At which pressure does the lattice parameter a of Ni2SiGe (Heusler) reach 5.630 Å, within 0.005 Å? To answer this, calculations with SCAN in VASP are run at several settings. Runs can be made at 0, 4, 8 and 12 GPa, but not at values in between or beyond these.

The search opens with a run at 0 GPa, and the result is 5.704 Å. The result up to this point is too high. It is known that pressure usually shortens the lattice parameters, so the setting has to be shifted accordingly, and with 4 GPa the calculation gives 5.663 Å. The linear estimate based on the two most recent runs is about 7.2 GPa. Since 8 GPa is the nearest setting available, we calculate there and find 5.630 Å. The result is close enough to the target value of 5.630 Å to fall within the tolerance, and the search is complete after three runs.